### Picking a crystal by its band gap from crystals of three elements

Which of 12 crystals of three elements has a band gap of 4.681 eV, within 0.200 eV? I calculate the band gap with PBE0@PBE in GPAW, one candidate at a time. Before these calculations, I relaxed the crystal structures with a different method, LDA. For each candidate I already have the mean atomic mass, shown in the table below.

```
candidate	structure	mean atomic mass (u)
Zn8SeS7	P3m1	52
AlPO4	P3_121	20
GaAlN2	R3m	31
Al2InAs3	I-4m2	66
YNbO4	P-4m2	41
Al4AsP3	Amm2	34
Hg2GeSe4	I-4	113
MgSn2O4	Imma	47
Si3SnO8	C2/m	28
SnC3O8	C2/m	24
LaTaO4	P-4m2	64
CaSnO3	Amm2	41
```

For crystals of three elements, a higher mean atomic mass has mostly gone with a smaller band gap in earlier results, and this guides my choice.

1. My first calculation is for Si3SnO8, which gives 6.387 eV.
2. This is too high, so I take a crystal with a higher mean atomic mass next: Zn8SeS7, whose mean atomic mass is 52 u. It gives 3.660 eV.
3. Since the value is too low, I move to CaSnO3, whose mean atomic mass is lower at 41 u. The result is 4.206 eV.
4. The last two results, joined by a straight line, point to a mean atomic mass of about 31 u. I pick GaAlN2, the nearest remaining candidate with 31 u, which gives 4.857 eV.

This is the crystal I was looking for, so the search ends after four runs.